**Determination of the strain along [001] under uniaxial stress at which AlFe (CsCl type) attains a prescribed minimum optical phonon frequency**

This problem asks for the strain along [001] under uniaxial stress that brings the minimum optical phonon frequency of AlFe (CsCl type) to 290.6 cm⁻¹, within 0.5 cm⁻¹. Each run is a MACE-MPA-0 calculation in MACE. Runs are possible at -2, -1, +1 and +2 %, and at no intermediate or other setting.

The first run, at -1 %, gives 295.5 cm⁻¹.

The value is too high, and with only one run the direction is undetermined. The second run, at -2 %, gives 296.8 cm⁻¹.

Taking the last two runs and assuming a straight line, the target is expected near +2.8 %. The nearest possible setting is +2 %, and it gives 287.0 cm⁻¹.

The straight line through the two most recent results meets the target at roughly +0.5 %. At +1 %, the nearest setting available, the result is 290.6 cm⁻¹.

This lies within the tolerance of the target value, and no further runs are needed.